### Matching a target Young's modulus among crystals of space group R3

To identify which of 9 crystals of space group R3 has a Young's modulus of 188.28 GPa within 0.90 GPa, we calculate the candidates one at a time with rigid-ion Morse in LAMMPS. The following table gives the mean nearest-neighbour distance of each candidate as obtained in earlier calculations.

\begin{tabular}{lr}
\hline
candidate & mean nearest-neighbour distance (Å) \\
\hline
Zr2CoNiO6 & 2.0717 \\
ZrTiCo2O6 & 1.9875 \\
ZrTiMn2O6 & 2.0042 \\
ScAl3O6 & 1.8483 \\
Zr2FeCuO6 & 2.0112 \\
CaMgSn2O6 & 2.0547 \\
AlCuSn2O6 & 1.9552 \\
Ca2TiSnO6 & 2.0385 \\
ZrTiCoNiO6 & 1.9863 \\
\hline
\end{tabular}

We rely on earlier results for crystals of space group R3, in which a larger mean nearest-neighbour distance mostly accompanies a lower Young's modulus, to select among the candidates.

The search begins with Zr2CoNiO6, which yields 158.29 GPa.

This is too low, so we turn to a crystal with a smaller mean nearest-neighbour distance: Zr2FeCuO6, with 2.0112 Å, gives 188.72 GPa.

We reach the target with Zr2FeCuO6, at 188.72 GPa, after two runs in total.